The question is at which share of Sn replaced by Zr the formation energy of TiSn3S8 (R-3m) reaches -0.632 eV/atom, within 0.050 eV/atom. I approached it with PBEsol calculations in ABINIT. No settings other than 0, 33.3, 66.7 and 100 % can be used for the runs.

At 66.7 %, the calculation gives -1.178 eV/atom. The value is below the target. Since one point does not indicate the direction, I tried 100 % next, which gave -1.513 eV/atom. Linearly, the target would be reached at about 12 %. The nearest setting available is 0 %, and it yields -0.610 eV/atom. The search ends here, with -0.610 eV/atom at 0 %, after three runs.